At which pressure does the band gap of Zn2GaAgO4 (P2/m) reach 0.78 eV, within 0.01 eV? I answer this question with calculations using PBEsol in VASP. The available data are limited to the settings 0, 2, 4 and 6 GPa.

The first run, at 0 GPa, gives 0.67 eV. I began at one end of the range of settings, and the result there was too low. All remaining candidates lie on the opposite side, so the second run uses 4 GPa. It gives 0.75 eV. On a linear estimate from the last two runs, the target lies at about 5.5 GPa. The next run was therefore at 6 GPa, which is as close as the settings allow, and it gives 0.79 eV. The result falls within the tolerance, and three runs were enough to reach it.